# Finding the biaxial strain in the (001) plane that gives NaMgSb (P4/nmm) a target volume per atom

For NaMgSb (P4/nmm) we ask which biaxial strain in the (001) plane gives a volume per atom of 26.485 Å³ within 0.080 Å³. The answer comes from a series of MS2 calculations carried out in VASP 6.6.1. The available settings are -3.6, -2.4, -1.2 and 0 %, and no others can be used for a run.

We begin with 0 %, which gives 27.052 Å³. The value so far is too high. Since stretching a crystal usually gives it more volume, the next run uses -1.2 %, which gives 26.448 Å³. This is close enough to 26.485 Å³, so the search is complete after two runs.